### Matching a set band gap among crystals that contain boron

This search covers 11 crystals that contain boron. It seeks a band gap of 1.29 eV (tolerance 0.10 eV) and calculates it with rVV10 in Quantum ESPRESSO for one candidate at a time.

The candidates and their known mean atomic masses:

```json
[
  {"candidate": "AlGaB2P4", "structure": "Pmm2", "mean atomic mass (u)": 30},
  {"candidate": "BP", "structure": "P-6m2", "mean atomic mass (u)": 21},
  {"candidate": "AlBN2", "structure": "Pmma", "mean atomic mass (u)": 16},
  {"candidate": "AlBN2", "structure": "Amm2", "mean atomic mass (u)": 16},
  {"candidate": "AlGaB2As4", "structure": "Pmm2", "mean atomic mass (u)": 52},
  {"candidate": "Al2B2AsN3", "structure": "P-6m2", "mean atomic mass (u)": 24},
  {"candidate": "Al2B2SbN3", "structure": "P-6m2", "mean atomic mass (u)": 30},
  {"candidate": "AlB2N3", "structure": "Fmm2", "mean atomic mass (u)": 15},
  {"candidate": "GaInBN3", "structure": "Amm2", "mean atomic mass (u)": 40},
  {"candidate": "AlGaB2Sb4", "structure": "Pmm2", "mean atomic mass (u)": 76},
  {"candidate": "AlGaB2N4", "structure": "Pmm2", "mean atomic mass (u)": 22}
]
```

The choice is guided by earlier results for crystals that contain boron: where the mean atomic mass is higher, the band gap is mostly smaller.

The first candidate is AlGaB2Sb4. Its band gap comes out at 0.00 eV. To bring the value up, AlGaB2As4 follows, whose mean atomic mass of 52 u is lower. Result: 0.74 eV. Below the target. A lower mean atomic mass is tried with GaInBN3 (40 u), which gives 0.38 eV. GaInBN3 goes the wrong way despite its mean atomic mass. Other factors count too, and the search continues. To bring the value up, AlGaB2N4 follows, whose mean atomic mass of 22 u is lower. Result: 2.40 eV. Too high, so next is AlGaB2P4, with its higher mean atomic mass (30 u). It comes out at 1.23 eV. AlGaB2P4 meets the target with 1.23 eV, after five runs.